## Screening crystals of space group R-3m by volume per atom

To find a crystal with a volume per atom of 27.75 Å³, within 0.80 Å³, among 11 crystals of space group R-3m, we calculate the volume per atom of the candidates one by one, with PBE in the unnamed code. The mean atomic mass is already known for each candidate, as listed below.

| candidate | mean atomic mass (u) |
|---|---|
| LiNbO3 | 29.6 |
| Sc4Al | 41.4 |
| Tl3S2 | 135.5 |
| Si2F | 25.1 |
| WSe4 | 99.9 |
| RbNa2 | 43.8 |
| SrHfSn3 | 124.4 |
| Tl2Os | 199.7 |
| B3C | 11.1 |
| MgGe2 | 56.5 |
| Mg5Se | 33.4 |

In earlier results for crystals of space group R-3m, the mean atomic mass and the volume per atom mostly rise together: a higher mean atomic mass tends to come with a larger volume per atom. This informs which candidate we take.

For Mg5Se, the first candidate, the volume per atom is 22.93 Å³.

Too low. The next candidate, MgGe2, has a higher mean atomic mass of 56.5 u and gives 21.50 Å³.

The result for MgGe2 moved away from the target, against the rule of thumb, so the mean atomic mass is not all that counts. We continue with the search. Since the value is too low, we pick a candidate with a higher mean atomic mass. That is WSe4, at 99.9 u, which yields 27.54 Å³.

WSe4 meets the target with 27.54 Å³, after three runs.